Among 12 films that contain phosphorus, one is sought whose ionisation energy is 5.3 eV, within 0.1 eV. Each candidate is calculated in turn, using PBE in VASP.

For each candidate, the band gap is already known from earlier calculations. The following table gives these values.

```
candidate,crystal structure,film,band gap (eV)
AlIn4SbP4(010),Cm,8.4 Å,1.3
GaP(11-20),wurtzite,9.7 Å,1.6
Ga2InSb2P(11-20),P3m1,8.7 Å,0.9
Ga4SbAsP2(11-20),R3m,6.1 Å,0.3
Ca4AsPI2(010),C2/m,4.4 Å,1.6
Al2PN(11-20),R3m,3.5 Å,2.6
Al2GaAs2P(010),–,"12 Å, P at the surface",1.1
Al2GaAsP2(010),Imm2,17.8 Å,1.0
In4As2PN(010),Cm,8.3 Å,0.8
Ga5Sb2As2P(100),Imm2,6.3 Å,0.3
Ga2SbP(11-20),R3m,8.3 Å,0.9
Al3B2As3P2(11-20),R3m,3.7 Å,1.6
```

Earlier results for films that contain phosphorus show that those with a larger band gap mostly have a higher ionisation energy. This guides the choice.

The search starts with In4As2PN(010). It gives 5.1 eV.

This lies below the target. A crystal with a larger band gap is tried next: Al2GaAs2P(010), at 1.1 eV. The result is 5.3 eV.

That matches the target. No further crystal needs to be checked.